The question for ScSbTe2Se (single layer) is at which biaxial strain in its plane its maximum zone-centre phonon frequency without LO shift reaches 232.7 cm⁻¹, within 1.0 cm⁻¹. We are answering it with PBEsol calculations in GPAW. The available settings are -2.4, -1.2, 0, +1.2 and +2.4 %, and nothing in between can be run.

The first run, at -1.2 %, gives 252.9 cm⁻¹. That is too high, and one run doesn't tell us which way to go, so we tried +1.2 % next. It gives 239.3 cm⁻¹.

A straight line through the last two runs reaches the target at about +2.4 %. The nearest setting we can use is +2.4 %, which gives 232.2 cm⁻¹. That result falls inside the tolerance, which completes the search.